At what pressure does the volume per atom of Tl (hcp) come to 28.75 Å³, within 0.20 Å³? Calculations with PBE in VASP 6.6.1 provide the answer. I could run the calculations only at the following settings: 0, 1.5, 3 and 4.5 GPa.

A first run at 4.5 GPa resulted in 27.85 Å³. The last result was too low, and because pressure lowers the volume per atom, the following run used 3 GPa. It returned 28.81 Å³. The result meets the target of 28.75 Å³ within the tolerance, which ended the search after two runs. Between the runs, the value of 28.75 Å³ would be met exactly at roughly 3.09 GPa.